## Which of the crystals that contain titanium has the wanted density of states near the Fermi level

The task: find, among 13 crystals that contain titanium, a crystal whose density of states near the Fermi level equals 0.65 states/eV per atom to within 0.04 states/eV per atom. PBE calculations in SIESTA handle one candidate at a time.

Earlier calculations supply the volume per atom for all candidates. We list them in the table below.

| candidate | volume per atom (Å³) |
|---|---|
| Ti2C (R-3m) | 13.304 |
| TiTa2NbC4 (Cm) | 11.008 |
| Ti2CuRu (P4/mmm) | 14.601 |
| Ti7Nb (Im-3m) | 17.366 |
| Ti2CoCu (P4/mmm) | 13.833 |
| TiNbC2 (P4/mmm) | 10.826 |
| TiNb2N3 (P-6m2) | 10.623 |
| Ti3Zn (Pmm2) | 16.467 |
| Ti2SnC (P6_3/mmc) | 15.184 |
| Ti4Nb2CN (P-3m1) | 14.280 |
| Ti3MoCN (Imm2) | 12.973 |
| TiAg (P4/nmm) | 17.601 |
| TiAlRu2 (Heusler) | 14.178 |

For crystals that contain titanium, earlier results link a larger volume per atom mostly to a higher density of states near the Fermi level. We pick candidates with this in mind.

First we compute TiNbC2 and find a density of states near the Fermi level of 0.33 states/eV per atom.

The result falls short of the target. Next comes Ti3MoCN, whose volume per atom is larger at 12.973 Å³, and it yields 0.51 states/eV per atom.

A straight line through the last two results places the target at a volume per atom of about 14.643 Å³. Among the remaining candidates, Ti2CuRu comes nearest, with 14.601 Å³, and gives 1.00 states/eV per atom.

Fitting a straight line to the last two results places the target at a volume per atom of about 13.438 Å³. Ti2C, at 13.304 Å³, is the closest of those left, and its result is 0.65 states/eV per atom.

This meets the target 0.65 states/eV per atom, so this crystal is the one we look for. The search ends after four runs.